### Finding the pressure for a target mean nearest-neighbour distance in Ta2NbCo9 (P-3m1)

This run series determines the pressure at which the mean nearest-neighbour distance of Ta2NbCo9 (P-3m1) reaches 2.549 Å, within 0.002 Å. Each run is a SevenNet-0 calculation in SevenNet 0.13.0. Runs are possible only at the following settings: 0, 2.5, 5, 7.5 and 10 GPa.

A first calculation is made at 0 GPa. It returns 2.573 Å.

The current value is too high. It is known that pressure usually brings the atoms closer together. The search therefore moves to 5 GPa, which gives 2.556 Å.

Fitting a straight line to the last two runs gives an estimate of 7.1 GPa. The run is made at 7.5 GPa, the nearest available setting. The result is 2.548 Å.

The result is close enough to the target. The search finishes after three runs.

The table that follows gives all runs in the sequence in which they were carried out.

```
pressure (GPa)  mean nearest-neighbour distance (Å)
0                                             2.573
5                                             2.556
7.5                                           2.548
```